The search covers 12 crystals of space group C2/m that contain cobalt and stops at one whose density of states near the Fermi level is 0.91 states/eV per atom, within 0.03 states/eV per atom. Calculations use PBE in GPAW 26.7.0, one candidate per run.

Already known for every candidate is the mean atomic mass, listed here:

| candidate | mean atomic mass (u) |
|---|---|
| MnFe2Co | 56.4 |
| Co2Pd | 74.8 |
| CoMo2S4 | 54.2 |
| Co2Cu4Ag | 68.6 |
| Co2Rh | 73.6 |
| FeCo2Pt3 | 126.5 |
| Al5Co2 | 36.1 |
| MnFe2Co2 | 56.9 |
| Co3PdGe4 | 71.7 |
| ZrHfCo4Si4 | 61.8 |
| Fe7Co | 56.2 |
| Co2RhRu | 80.5 |

The choice of candidate follows a trend from earlier results for crystals of space group C2/m that contain cobalt: where the mean atomic mass is higher, the density of states near the Fermi level is mostly higher as well.

First calculated is FeCo2Pt3. Its density of states near the Fermi level comes out as 1.07 states/eV per atom. Too high. The next candidate, Co2RhRu, has a lower mean atomic mass of 80.5 u and gives 1.52 states/eV per atom. For Co2RhRu, the result moved the wrong way. The mean atomic mass is therefore not the only factor, and the search continues. With the value too high, Al5Co2 follows, with a lower mean atomic mass of 36.1 u. It yields 0.38 states/eV per atom. Drawing a straight line through the last two results places the target near a mean atomic mass of 56.7 u. Next is MnFe2Co2 (56.9 u), which gives 0.90 states/eV per atom. The result is close enough to the target, and the search stops at this crystal.